The search covers 14 crystals that contain arsenic, looking for a density of 4.769 g/cm³ within 0.100 g/cm³. I calculated the density for one candidate at a time, with PET-MAD-S 1.6 in UPET 0.3.1.

What we did know from the start is the mean atomic mass of each crystal:

\begin{tabular}{lr}
\hline
candidate & mean atomic mass (u) \\
\hline
Mg2AsBr (R3m) & 50.9 \\
MgCdSi2As4 (I-4) & 61.6 \\
PdAsBr (P2\_12\_12\_1) & 87.1 \\
Ga4As2PN (R3m) & 59.2 \\
GaIn3As2P2 (Cm) & 78.2 \\
Al5InSbAs5 (Pm) & 62.2 \\
MoAs (I4\_1md) & 85.4 \\
Al3Ga2InAs6 (P31m) & 65.4 \\
GaIn3Sb2As2 (P3m1) & 100.9 \\
AlGa5As6 (P31m) & 68.8 \\
AgAs3 (Cu3Au type) & 83.2 \\
NaHgAsS3 (Cc) & 65.8 \\
Al3Ga2In5Sb6As4 (Pm) & 91.2 \\
GeAs (rock salt) & 73.8 \\
\hline
\end{tabular}

Among crystals that contain arsenic, a higher mean atomic mass has mostly gone with a higher density in earlier results. I used that to guide the choice. The search begins with AlGa5As6. Its density is 4.997 g/cm³. The value is too high. Going to a lower mean atomic mass leads to Al3Ga2InAs6 at 65.4 u, which gives 4.574 g/cm³. The last two results, joined by a straight line, reach the target at a mean atomic mass near 67.0 u. NaHgAsS3 is the nearest remaining candidate, at 65.8 u, and comes out at 4.603 g/cm³. So the search ends here with no hit. It is worth seeing how that conclusion is reached. The results and the guiding rule together say the wanted crystal should have a mean atomic mass between 65.8 u and 68.8 u, and when I checked the candidates we had not run yet, none of them fell between those values. The closest result was NaHgAsS3's, at 4.603 g/cm³.